To find which of 17 crystals that contain boron reaches a minimum direct gap of 5.418 eV within 0.200 eV, candidates are calculated in turn with r2SCAN in GPAW 26.7.0.

The table below gives the mean nearest-neighbour distance of each candidate, taken from earlier calculations.

| candidate | structure | mean nearest-neighbour distance (Å) |
|---|---|---|
| YGa3B4O12 | R32 | 1.51 |
| BAs | zinc blende | 2.07 |
| AlBPN | R3m | 1.77 |
| B6P | R-3m | 1.76 |
| B4SbAsP2 | Pmm2 | 2.03 |
| AlB3N4 | P-4m2 | 1.63 |
| BP | zinc blende | 1.97 |
| GaBN2 | P3m1 | 1.66 |
| In2B3N5 | Imm2 | 1.69 |
| B3Sb2As | Imm2 | 2.14 |
| Al3Ga2BAs6 | P3m1 | 2.36 |
| GaBP2 | P3m1 | 2.09 |
| AlBAs2 | P-4m2 | 2.22 |
| AlBP2 | P3m1 | 2.10 |
| BN | wurtzite | 1.56 |
| B3AsO6 | C2 | 1.41 |
| B2SbAs | Pm | 2.12 |

The search is guided by a trend seen in earlier results for crystals that contain boron, where a larger mean nearest-neighbour distance mostly comes with a smaller minimum direct gap. The first candidate is Al3Ga2BAs6, and its minimum direct gap comes out as 0.284 eV. Since the last result is too low, B6P is chosen next for its smaller mean nearest-neighbour distance of 1.76 Å. The calculation gives 2.744 eV. As the result falls short of the target, we turn to a crystal with a smaller mean nearest-neighbour distance, namely B3AsO6 (1.41 Å), which yields 5.467 eV. This is the crystal the search was looking for, so no further candidates need to be checked.